## Locating the share of Cl replaced by Br at which NaCl (rock salt) attains a prescribed effective hole mass

For NaCl (rock salt), the aim is to find the share of Cl replaced by Br at which the effective hole mass comes to 1.150 mₑ within 0.010 mₑ. Calculations with PBEsol, carried out in VASP, settle the matter. Runs are possible at no settings other than 0, 25, 50, 75 and 100 %, so the question can be answered only to within the spacing of this set.

The first run, at 100 %, gives 0.948 mₑ. The search began at an end of the available settings, where the result proved too low. With every remaining option on the opposite side, the natural next step was 50 %, and it produced 1.067 mₑ. The last two runs, joined by a straight line, suggest that the target is reached at about 15 %. We therefore take 25 %, the nearest setting, and obtain 1.145 mₑ. The result falls within the tolerance of the target, and the search is complete after three runs.